Target: a mean nearest-neighbour distance of 2.7025 Å ± 0.0007 Å for Ga3InSb4 (Pmm2). Setting varied: shear strain between [001] and [100]. Method: PBE+D3, run in SIESTA 5.4.2. Runs are possible only at the following settings: 0, +1.8, +3.6 and +5.4 %.

The first run, at +5.4 %, gives 2.6910 Å. The value from the first run, taken at an end of the range, is too low. This leaves the settings on one side only, and +1.8 % comes next, giving 2.7008 Å.

Since the last step fell short, the search goes on to 0 %, which gives 2.7041 Å. Neither 0 % nor +1.8 %, which are neighbours, gives a result within the tolerance of the target, although 2.7025 Å lies between their results. The best is 0 % at 2.7041 Å. Interpolating linearly gives about +0.9 % for the target.